**Screening crystals that contain tellurium for a given volume per atom**

We search 10 crystals that contain tellurium for a volume per atom of 13.579 Å³, within 0.800 Å³. Each candidate is calculated in turn with r2SCAN in the unnamed code.

Each candidate is listed below with its known mean atomic mass.

| candidate | structure | mean atomic mass (u) |
|---|---|---|
| CdCu2SnTe2S2 | Fmm2 | 85 |
| MgZn4Te5 | R3m | 92 |
| MgGaInTe4 | I-4 | 103 |
| Sb4Te4SeS | Pm | 111 |
| In2TeS | Pmn2_1 | 97 |
| MoTe3O12 | Pmm2 | 42 |
| MgCd2TeO6 | Fm-3m | 47 |
| LaTe | rock salt | 133 |
| GeBiSbTe4 | P2 | 131 |
| MgZn4Te5 | I-4m2 | 92 |

Earlier results for crystals that contain tellurium show that those with a higher mean atomic mass mostly have a larger volume per atom. This guides the choice of candidate.

CdCu2SnTe2S2 is calculated first. It gives 25.465 Å³.

The result is too high. We turn to a lower mean atomic mass and choose MoTe3O12 (42 u). It yields 13.401 Å³.

This is the crystal that was looked for. The search took two runs.